Goal: find the strain along [001] under uniaxial stress at which the minimum direct gap of GaInTl2Se4 (I-42m) reaches 1.147 eV, within 0.009 eV. Calculations with r2SCAN in VASP answer this. Geometries come from an earlier relaxation with PBE. The settings open to us are limited to 0, +1.5, +3 and +4.5 %.

The first run, at 0 %, gives 1.037 eV.

Result too low at the extreme setting used first. Only one side is left to try, starting with +3 %: 1.152 eV. This is within the tolerance, so the search ends.